Si4Ge3Sn4C5 (P3m1): finding the biaxial strain in the (0001) plane that gives the wanted density

At what biaxial strain in the (0001) plane does the density of Si4Ge3Sn4C5 (P3m1) come to 5.404 g/cm³ within 0.020 g/cm³? I determined this with rev-vdW-DF2 calculations in VASP. The available runs cover -2.4, -1.2, 0, +1.2 and +2.4 % and nothing in between.

Starting at 0 %, I obtain 5.189 g/cm³. With the value too low, I used what is known from physics: stretching a crystal usually lowers its density. That pointed me to -2.4 %, and the run gave 5.395 g/cm³. That is within the tolerance, so I ended the search here after two runs.